### Tuning the mean nearest-neighbour distance of Na9Sn4 (Cmcm) by shear strain between [010] and [001]

To establish the shear strain between [010] and [001] at which the mean nearest-neighbour distance of Na9Sn4 (Cmcm) equaled 3.154 Å to within 0.001 Å, a series of PET-OMat-S calculations was run in UPET. Only the settings 0, +1.5, +3 and +4.5 % were available for the calculations.

At 0 %, the initial run resulted in 3.161 Å.

An extreme setting was used first, and its result was too high. This left settings on one side only. Of these, +1.5 % was calculated next, with a result of 3.157 Å.

A linear estimate from the last two runs placed the target near +2.6 %. The run at +3 %, the closest available setting, yielded 3.153 Å.

With this value within the tolerance, the search ended.